The workflow calculates the formation energy of 14 crystals that contain titanium, one at a time. It stops when a result lies within 0.1000 eV/atom of -2.7579 eV/atom. The calculations use MACE-MPA-0 in MACE 0.3.16. Earlier calculations give the mean nearest-neighbour distance for every candidate. They are listed below.

| candidate | mean nearest-neighbour distance (Å) |
|---|---|
| TiVSi4 (Amm2) | 2.46 |
| TiPd3 (Cu3Au type) | 2.78 |
| Zr6TiTe2 (P-62m) | 2.86 |
| Ti3TaSi8 (Pmm2) | 2.50 |
| TiNbO4 (Pmn2_1) | 2.00 |
| TiTaRu2 (Pmma) | 2.67 |
| TiTaNb2O8 (Pmmm) | 2.02 |
| TiMoCS (P-6m2) | 2.24 |
| TiW4 (C2/m) | 2.73 |
| ZrTiGe2O6 (P4/mmm) | 2.09 |
| TiTaW2 (P4/mmm) | 2.78 |
| La2TiCuS6 (Fm-3m) | 2.55 |
| Zr2HfTiS8 (C222) | 2.47 |
| Ti2Co3Pt3 (R-3m) | 2.67 |

Earlier results for crystals that contain titanium show that those with a larger mean nearest-neighbour distance mostly have a higher formation energy. This guides the choice of candidates. The first calculation is for TiTaW2. The formation energy is -0.0099 eV/atom. This result is too high. The next candidate therefore has a smaller mean nearest-neighbour distance. It is TiNbO4, with a mean nearest-neighbour distance of 2.00 Å. Its result is -2.8868 eV/atom. Fitting a straight line to the last two results gives a mean nearest-neighbour distance of about 2.03 Å. Of the candidates left, TiTaNb2O8 is closest, with 2.02 Å. It yields -2.7876 eV/atom. This value, -2.7876 eV/atom for TiTaNb2O8, lies within the tolerance. The search is complete after three runs.